Which of 13 crystals with the half-Heusler structure has an elastic constant C11 of 199 GPa, within 8 GPa? We calculate the elastic constant C11 with PET-MAD-S 1.6 in UPET 0.3.1, one candidate at a time. Earlier calculations provide the mean nearest-neighbour distance of all candidates, listed here.

```
candidate  mean nearest-neighbour distance (Å)
HfPdSn                                    2.74
HfRuTe                                    2.71
ScAuSn                                    2.80
ZnAgP                                     2.57
CaHgBi                                    3.10
TiPdSn                                    2.67
PdPtSi                                    2.46
InIrP                                     2.62
HfPtSi                                    2.63
InCuAu                                    2.70
TaIrGe                                    2.60
HfNF                                      2.22
KInSn                                     3.20
```

For crystals with the half-Heusler structure, earlier results suggest that the elastic constant C11 is mostly lower where the mean nearest-neighbour distance is larger. We use this as a guide.

ScAuSn is the first candidate. Its result is 134 GPa.

Because the last result is too low, the next choice is TiPdSn, a crystal with a smaller mean nearest-neighbour distance (2.67 Å). It gives 176 GPa.

A linear estimate from the last two results places the target near a mean nearest-neighbour distance of 2.60 Å. The nearest remaining candidate is TaIrGe (2.60 Å), which yields 266 GPa.

From a straight line through the two most recent results, the target corresponds to a mean nearest-neighbour distance of about 2.65 Å. The closest remaining crystal is HfPtSi (2.63 Å), with a result of 246 GPa.

After four runs, we stop the search without having found the crystal we were looking for. The rule we followed, together with the values obtained so far, places the wanted mean nearest-neighbour distance between 2.63 Å and 2.67 Å. No candidate left on the list lies in that interval. The nearest value we obtained was 176 GPa, for TiPdSn.